The aim was to find the strain along [100] under uniaxial stress at which the mean nearest-neighbour distance of BaAg2As2 (I4/mmm) came to 2.8101 Å, within 0.0007 Å. The runs used PBEsol in GPAW. Only a fixed set of settings was available for the simulations: 0, +1.5, +3 and +4.5 %.

The search began at 0 %, which gave 2.8206 Å. The first run had used the setting at one end of the range, and its value came out too high. That left only settings on one side, so the next run used +1.5 %, which gave 2.8156 Å. Fitting a straight line to the last two runs gave an estimate of about +3.1 %. The closest available setting was +3 %, and it yielded 2.8104 Å. With that, the target of 2.8101 Å was met, and the search stopped.